We're looking among 8 crystals of two elements for one with a density of 12.85 g/cm³, to within 0.50 g/cm³. We work through them one by one, using PBEsol in VASP.

Here's the mean atomic mass of each candidate, which we already know:

| candidate | mean atomic mass (u) |
|---|---|
| NaH (zinc blende) | 12.0 |
| SnO2 (rutile) | 50.2 |
| WB2 (P6/mmm) | 68.5 |
| LiH (P3_221) | 4.0 |
| IrRu (WC type) | 146.6 |
| Ga3P (Cu3Au type) | 60.0 |
| RhRu (WC type) | 102.0 |
| BC7 (P-43m) | 11.9 |

Earlier results for crystals of two elements show that those with a higher mean atomic mass mostly have a higher density. We can use that to guide the choice.

First up is IrRu: 17.79 g/cm³.

Too high. Next is RhRu, whose mean atomic mass is lower at 102.0 u, and it gives 12.63 g/cm³.

So the search stops here: this crystal is the one, found after two runs.